This memo tracks a search on MgGeN2 (R3m). The biaxial strain in the (0001) plane is varied until the minimum direct gap is 1.44 eV within 0.01 eV. All runs use mBJ in VASP. All geometries come from a prior relaxation with PBEsol. Results can be obtained only for -0.75, 0, +0.75 and +1.5 %.

We begin at 0 % and get 1.36 eV. Below target. We try +0.75 % to learn which way to move. It gives 1.27 eV.

A linear estimate puts the target near -0.67 %. The run at -0.75 %, the nearest available, gives 1.45 eV. The target was 1.44 eV. This result is within the tolerance, so the search stops.